# Worked solution: a target band gap among crystals with the half-Heusler structure

The task is to pick from 8 crystals with the half-Heusler structure one whose band gap is 0.940 eV, to within 0.060 eV. I run r2SCANh calculations in VASP for one candidate after another. Before these calculations, I relaxed the crystal structures with r2SCAN. I use the known mean atomic mass of the candidates, given in the following table.

```
candidate  mean atomic mass (u)
NaSrAs                    61.84
LuNiSb                   118.47
ScPdSb                    91.05
ScPdP                     60.78
NaSrP                     47.19
ScNiSb                    75.14
ScPdAs                    75.43
TiPdSn                    91.00
```

Earlier results for crystals with the half-Heusler structure show that those with a higher mean atomic mass mostly have a smaller band gap. I use this to choose the next candidate.

I start with NaSrAs, whose band gap comes out as 2.230 eV.

The value is too high, so the next candidate is ScPdSb, with a higher mean atomic mass of 91.05 u. It yields 0.650 eV.

The straight line through the last two results crosses the target at a mean atomic mass of about 85.69 u. I therefore calculate TiPdSn (91.00 u), which gives 0.970 eV.

This crystal meets the requirement, and the search ends.